Tuning the lattice parameter c of RbZr2InO6 (I-42m) by pressure

At which pressure does the lattice parameter c of RbZr2InO6 (I-42m) come to 8.3135 Å, to within 0.0020 Å? Calculations with revPBE in SIESTA are used to find out. Settings other than 0, 2, 4 and 6 GPa cannot be run.

The search starts at 0 GPa, with a result of 8.3590 Å.

So far the value is too high. It is known that pressure usually shortens the lattice parameters. The next setting is therefore 4 GPa, which gives 8.3282 Å.

The linear estimate is 5.9 GPa. The next run is therefore at 6 GPa, and it gives 8.3142 Å.

This is within the tolerance, and the search ends.